**Volume per atom of Cd2SeS (Cm) as a function of biaxial strain in the (100) plane**

To locate the biaxial strain in the (100) plane that brings the volume per atom of Cd2SeS (Cm) to 26.41 Å³ (tolerance 0.03 Å³), we carried out a series of Stillinger-Weber calculations with LAMMPS 22 Jul 2025. Calculations are available only at the following settings: -0.5, 0, +0.5 and +1 %.

The first run, at 0 %, gives 26.23 Å³.

It is known that stretching a crystal usually gives it more volume. As the value so far was too low, the search moved to +1 %, where the result was 26.58 Å³.

A straight line through the last two runs reaches the target at about +0.51 %. The nearest available setting, +0.5 %, gives 26.41 Å³.

This lies within the tolerance of the target value, and the search therefore stops here.